## Tuning the electron affinity of GaCuSeS (Cc) by adjusting the thickness of a film with (010) faces

For GaCuSeS (Cc), the aim is an electron affinity of 4.22 eV within 0.02 eV. The thickness of a film with (010) faces is varied, and each setting is calculated with PBEsol in VASP. The calculations are restricted to the following settings: 3.8, 7.7, 11.5 and 15.4 Å.

We begin at 3.8 Å, which yields 3.70 eV.

With the first run at the extreme setting and its value too low, there is no room to move outward. The search proceeds with 11.5 Å and obtains 4.21 eV. Since this matches the target of 4.22 eV within the tolerance, no further runs are needed.